Using PBE in SIESTA, we search for the pressure that gives LiAgSb2F12 (R-3m) a change in volume per atom of -10.7 %, within 0.6 %. Only the settings 2.5, 5, 7.5 and 10 GPa were available for the calculations.

The first run, at 5 GPa, gives -9.4 %. That is too high, and one run does not tell us which way to go, so a second run follows at 2.5 GPa. It gives -5.5 %. The last step went the wrong way, so we go to the other side, to 10 GPa. It gives -15.0 %. A linear estimate from the last two runs puts the target near 6.6 GPa, so we run at 7.5 GPa, the closest setting available, and get -12.5 %. The results for 5 GPa and 7.5 GPa, two neighbouring settings, bracket the target of -10.7 %, but each lies outside the tolerance. The nearest is the one for 5 GPa, which gives -9.4 %. A straight line between the two results crosses the target at about 6.0 GPa.